Fermi velocity of FeO (rock salt) as a function of shear strain between [110] and [001]

The question considered here is at which shear strain between [110] and [001] the Fermi velocity of FeO (rock salt) reaches 3.061 ×10⁵ m/s, to within 0.007 ×10⁵ m/s. It is answered by calculations with PBEsol in VASP 6.6.1. It should be understood that results can be obtained solely at 0, +1.5, +3 and +4.5 %.

At 0 %, the starting point, the result is 3.151 ×10⁵ m/s. The first run used a setting at one end of the available range, and its result was too high. Only settings on one side therefore remain, and the next run uses +3 %, which gives 3.064 ×10⁵ m/s. It agrees with the target of 3.061 ×10⁵ m/s within the tolerance, which concludes the search.